My aim was to find the share of In replaced by B for which the density of InP (zinc blende) comes to 4.361 g/cm³ with an accuracy of 0.080 g/cm³. I did this with PBE in VASP. I could only run the calculations at 0, 25, 50, 75 and 100 %.

At 25 %, where I began, the value came out as 4.532 g/cm³. Since the result was too high and a single run did not show the direction, I ran a second calculation at 0 %, which gave 4.580 g/cm³. Since the value moved away from the target, I turned around and tried 75 %, which gave 3.757 g/cm³. One of the runs at 25 % and 75 % was above the target and the other below, so I chose 50 % between them and got 4.309 g/cm³. Because this result is within the tolerance of the target, I did not need any further runs. If I interpolate between the runs, exactly 4.361 g/cm³ would be reached at about 44.2 %.

All of the runs from this section are summarised below in the order they were made.

```
share replaced (%)	density (g/cm³)
25	4.532
0	4.580
75	3.757
50	4.309
```